**Finding the pressure that gives Ga3In4Sb4As3 (Cm) a chosen lattice parameter a**

For Ga3In4Sb4As3 (Cm), the lattice parameter a is to reach 18.79 Å, within 0.03 Å. The pressure needed for this is found with PET-OMat-S calculations in UPET. Values can be obtained at 0, 1.5, 3 and 4.5 GPa, but not in between.

Starting at 0 GPa, the value is 19.34 Å.

The result so far is too high. Since pressure usually shortens the lattice parameters, the next setting is 1.5 GPa. It gives 19.13 Å.

A linear estimate from the last two runs puts the target near 3.9 GPa. The closest available setting is 4.5 GPa, which gives 18.79 Å.

This meets the target of 18.79 Å within the tolerance. The search is complete.